At what biaxial strain in the (001) plane does the density of Hf3PbO8 (Immm) reach 9.650 g/cm³, to within 0.030 g/cm³? This is answered with a series of PBEsol calculations in VASP. Only the settings -3, -2, -1 and 0 % are available for runs in this workflow.

We start at -2 %, which gives 9.738 g/cm³.

At this point the result is too high. It is known that stretching a crystal usually lowers its density, so the search moves to -1 %, obtaining 9.581 g/cm³. Between -2 % and -1 %, which are neighbours among the available settings, the result passes through 9.650 g/cm³ without either run landing within the tolerance. The closest result is 9.581 g/cm³, from -1 %. Interpolating linearly gives an estimate of about -1.4 %.